Calculations (PBEsol, VASP) are used to find at which strain along [1-100] under uniaxial stress the volume per atom of Mg2Cu (P6_222) equals 17.706 Å³, to within 0.010 Å³. Calculations can be carried out at -2, -1, 0, +1 and +2 % and at no other settings.

The search begins at 0 %, which gives 17.636 Å³. Because stretching a crystal usually gives it more volume, and the value obtained so far is too low, the search was moved to +1 %. This run gave 17.712 Å³. This falls within the tolerance, so no further settings were tried. Interpolation between the runs puts the exact value of 17.706 Å³ at about +0.92 %.